Search over strain along [001] under uniaxial stress for a prescribed minimum direct gap of Zn2HgTe3 (P1)

Calculations with PBEsol in the unnamed plane-wave code are carried out at several settings of strain along [001] under uniaxial stress in order to determine where the minimum direct gap of Zn2HgTe3 (P1) reaches 0.340 eV, within 0.005 eV. The set of admissible settings is restricted to -2.4, -1.2, 0 and +1.2 %.

Starting at −2.4 %, the value obtained is 0.251 eV. With the first run placed at the limit of the range and its value below the target, the choice of direction is fixed. The workflow proceeds to 0 %, for which the result is 0.314 eV. The straight line through the two latest results crosses the target at about +1.0 %. Accordingly, the next run is made at +1.2 %, the closest available setting. It gives 0.342 eV. The deviation from 0.340 eV is within the tolerance. The search is therefore complete after three runs.

For reference, all runs described above are summarised below in chronological order.

\begin{tabular}{lr}
\hline
strain (\%) & minimum direct gap (eV) \\
\hline
-2.4 & 0.251 \\
0 & 0.314 \\
1.2 & 0.342 \\
\hline
\end{tabular}